Matching a target density within crystals of the CdI2 type

The task is to find, among 9 crystals of the CdI2 type, one with a density of 3.7 g/cm³ to within 0.4 g/cm³. I run PBEsol in VASP for one candidate after another.

Below, each candidate is listed with its mean atomic mass, which I already have.

```
candidate  mean atomic mass (u)
Mg2Co                        36
LaGe2                        95
Ti2N                         37
CoAg2                        92
BaSi2                        64
LiAu2                       134
SrSi2                        48
Ta2N                        125
Ru2Mo                        99
```

I choose the next candidate using a trend seen earlier for crystals of the CdI2 type: where the mean atomic mass is higher, the density is mostly higher as well.

I start with Ru2Mo, which gives 11.6 g/cm³.

Above the target. A crystal with a lower mean atomic mass comes next, Mg2Co with 36 u, giving 3.6 g/cm³.

Mg2Co meets the target with 3.6 g/cm³, after two runs.